Using HSE06 in the unnamed plane-wave code, we look for the biaxial strain in the (001) plane that brings the density of SrW2O6 (C2/m) to 7.404 g/cm³, within 0.006 g/cm³. Runs are available at -1.5, -1, -0.5 and 0 % and at no other setting, so the answer must be one of these.

We begin at 0 %, which gives 7.273 g/cm³. So far the result is too low. We know that stretching a crystal usually lowers its density. This points us to −0.5 %, and the run there gives 7.317 g/cm³. We fit a straight line to the last two runs and read off about −1.49 %. The run at −1.5 %, nearest to that, gives 7.402 g/cm³. The result matches 7.404 g/cm³ within the tolerance, which ends the search.